The task is to find, among 17 films with (11-20) faces, a crystal whose electron affinity is 2.153 eV, within 0.100 eV. Each candidate is calculated in turn with PBE as implemented in CP2K 2026.2. All structures used here were relaxed beforehand with PBEsol.

Values of the band gap are already available for all candidates from earlier calculations and are summarized in the following table.

```
candidate          crystal structure             film  band gap (eV)
BN(11-20)                   wurtzite           12.7 Å           4.05
ZnSe(11-20)                 wurtzite            6.0 Å           2.36
Zn5Se2S3(11-20)                  R3m            7.7 Å           2.46
InN(11-20)                  wurtzite            5.3 Å           0.44
ScAlMgO4(11-20)                  R3m            8.1 Å           3.71
AlInP2(11-20)                    R3m            4.0 Å           2.09
CaCuP(11-20)                P6_3/mmc            4.0 Å           0.92
Ge2SnTe2Se(11-20)               P3m1            8.3 Å           0.66
NaYSO(11-20)                    P3m1            4.2 Å           2.67
SiGe2(11-20)                    P3m1  5.9 Å, H-capped           1.50
Cd2TeSe(11-20)                  P3m1            4.4 Å           2.39
K4TeSe(11-20)                   R-3m            8.3 Å           1.68
ZnGeN2(11-20)                    R3m            4.8 Å           0.58
In3Sb2As(11-20)                 P3m1            4.5 Å           1.22
InGaZnO4(11-20)                  R3m            8.3 Å           1.41
Al2Ga3P4N(11-20)                 R3m            5.6 Å           0.56
Al3As2P(11-20)                  P3m1            9.9 Å           0.84
```

Earlier results for films with (11-20) faces show a tendency for the electron affinity to be smaller when the band gap is larger. This is used to guide the selection.

For In3Sb2As(11-20), the first candidate, the electron affinity comes out as 3.701 eV. With the result above the target, we continue with NaYSO(11-20), whose band gap is larger at 2.67 eV. It gives 2.196 eV. No further crystals need to be examined, since this one meets the target within the tolerance.